This section determines the biaxial strain in the (001) plane at which the volume per atom of AlGa2In2N5 (Imm2) equals 13.177 Å³ to within 0.020 Å³, using MACE-MPA-0 calculations in MACE. The set of settings at which runs are possible is limited to -1, 0, +1 and +2 %.

A first calculation at +1 % gives 13.065 Å³. The current value is too low. It is known that stretching a crystal usually gives it more volume. The search therefore moves to +2 %, which yields 13.167 Å³. The result is within the tolerance, so the search is complete after two runs.